The goal is to find the pressure that gives CeO2 (fluorite) a density of 7.47 g/cm³, within 0.01 g/cm³. Calculations with LDA in GPAW are used for this. Results can be computed for 0, 2, 4 and 6 GPa, but not for any other setting.

The first calculation is at 0 GPa. The result is 7.40 g/cm³.

So far the result is too low. Since pressure raises the density, the next setting should be 4 GPa. The run with 4 GPa gives 7.54 g/cm³.

Following a straight line through the last two points, the target lies near 2.0 GPa. The next run is therefore at 2 GPa. It gives 7.47 g/cm³.

This is within the tolerance. The search is complete.